### Films that contain tantalum: identification of a crystal with a specified ionisation energy

Which of 10 films that contain tantalum has an ionisation energy of 5.7 eV within 0.1 eV? To answer this, the ionisation energy was calculated candidate by candidate using PBEsol in Quantum ESPRESSO.

Values of the mean nearest-neighbour distance from earlier calculations are collected below for all candidates.

```
candidate	crystal structure	film	mean nearest-neighbour distance (Å)
Na2TaNbO6(11-20)	R-3	11.0 Å	1.97
Ta2VN3(10-11)	P-62m	4.8 Å	1.95
LaTaN2O(110)	Fmmm	11.2 Å	2.06
TaAlO4(010)	Pbcn	16.9 Å	1.86
TaVO5(010)	P2_1/m	5.6 Å	1.77
TaInO4(001)	P2/c	7.8 Å	1.93
LaTaO4(001)	P2_1/c	7.6 Å	1.98
TaAs(11-20)	WC type	6.8 Å	2.56
Ba2LaTaO6(010)	C2/m	12.1 Å	2.15
Ta3N5(001)	Cmcm	15.4 Å	1.96
```

Among films that contain tantalum, a larger mean nearest-neighbour distance has mostly gone with a lower ionisation energy in earlier results, and the selection was made accordingly.

The calculation for LaTaN2O(110), taken first, yields 4.8 eV.

Since the value falls short of the target, TaAlO4(010) was taken next because of its smaller mean nearest-neighbour distance of 1.86 Å. The result is 7.1 eV.

A straight line through the last two points reaches the target at a mean nearest-neighbour distance of about 1.98 Å. Among the candidates not yet calculated, LaTaO4(001) (1.98 Å) is closest and yields 5.7 eV.

This crystal is the one sought, and the search ends after three runs.